Looking through films with (100) faces for the right surface energy

To find which of 8 films with (100) faces has a surface energy within 0.070 J/m² of 1.775 J/m², I calculated the candidates in turn with SevenNet-l3i5+D3(BJ), using SevenNet.

For each candidate, the mean nearest-neighbour distance is known from calculations done before:

```
candidate	crystal structure	film	mean nearest-neighbour distance (Å)
SiGeO4(100)	Pmn2_1	8.3 Å	1.76
MgZnCdO3(100)	P2_1/m	16.4 Å	2.11
Cd3Br4F2(100)	I4/mmm	16.2 Å	2.44
NaZnP(100)	P4/nmm	10.0 Å	2.58
ZrTiO4(100)	I-4m2	3.9 Å	1.92
MgGeO3(100)	C2/m	10.7 Å	1.87
GaInAsP(100)	Pmn2_1	8.3 Å	2.42
RbAuO2(100)	Cmcm	9.4 Å	2.22
```

For films with (100) faces, previous results suggest that a larger mean nearest-neighbour distance tends to mean a lower surface energy, and I picked candidates accordingly. The first candidate was ZrTiO4(100). Its surface energy is 0.792 J/m². Too low. Next I took SiGeO4(100), whose mean nearest-neighbour distance is smaller (1.76 Å), and got 2.331 J/m². A linear estimate from the two latest results gives a mean nearest-neighbour distance near 1.82 Å. I picked MgGeO3(100), whose mean nearest-neighbour distance of 1.87 Å is closest, and found 1.017 J/m². I've now made three runs in total and found no crystal that fits. Given the rule I followed in choosing candidates, the results point to a mean nearest-neighbour distance somewhere from 1.76 Å to 1.87 Å, yet no remaining candidate sits in that interval. SiGeO4(100) came nearest, with 2.331 J/m².